Locating a target minimum direct gap among crystals that contain sulfur

To find a crystal among 11 crystals that contain sulfur whose minimum direct gap is 0.8 eV, within 0.1 eV, we run GLLB-SC calculations in GPAW for one candidate at a time. The geometries used here come from an earlier relaxation with r2SCAN. We already know the mean atomic mass of every candidate, as the table below shows.

<table>
<tr><th>candidate</th><th>mean atomic mass (u)</th></tr>
<tr><td>Ba5Se4S (Immm)</td><td>103.5</td></tr>
<tr><td>AlInHgTe2S2 (C2)</td><td>94.5</td></tr>
<tr><td>RuS2 (Pa-3)</td><td>55.1</td></tr>
<tr><td>Zn2CdHg3Se3S3 (P31m)</td><td>98.2</td></tr>
<tr><td>ZnGa2S4 (I-42m)</td><td>47.6</td></tr>
<tr><td>CdAg2GeS4 (Pmn2_1)</td><td>66.1</td></tr>
<tr><td>CdHgS2 (Pmn2_1)</td><td>94.3</td></tr>
<tr><td>MgZn5Se2S4 (P3m1)</td><td>53.1</td></tr>
<tr><td>In2CdS4 (I-4)</td><td>67.2</td></tr>
<tr><td>SiS2 (I-42d)</td><td>30.7</td></tr>
<tr><td>MgZn5S6 (Pmm2)</td><td>45.3</td></tr>
</table>

Since earlier results for crystals that contain sulfur show that a higher mean atomic mass mostly goes with a smaller minimum direct gap, this trend serves as a guide in the search.

We begin with CdHgS2, which gives 1.1 eV. The result is too high. Following the rule of thumb, we pick Zn2CdHg3Se3S3, which has a higher mean atomic mass of 98.2 u, and obtain 0.8 eV. It matches the target of 0.8 eV, and the search stops with this crystal.